**Finding the biaxial strain in the (100) plane that gives Ga3InP4 (Cm) the wanted band gap**

For Ga3InP4 (Cm), the biaxial strain in the (100) plane is varied until the band gap is 1.94 eV within 0.04 eV. Each run is a GLLB-SC calculation in GPAW. The crystal structures had been relaxed with PBEsol before these calculations. We can run at 0, +1.2, +2.4 and +3.6 %, nothing in between.

Run one is at 0 % and gives 2.11 eV. +2.4 % comes next, because the first run, made at an extreme setting, gave too high a value and left settings on one side only. Result: 1.62 eV.

Following a straight line through the last two runs, about +0.8 % should hit the target. At +1.2 %, the nearest setting available, the result is 1.94 eV. Close enough to 1.94 eV, and the search stops here.

Full run list, in order:

```
strain (%)  band gap (eV)
0                    2.11
2.4                  1.62
1.2                  1.94
```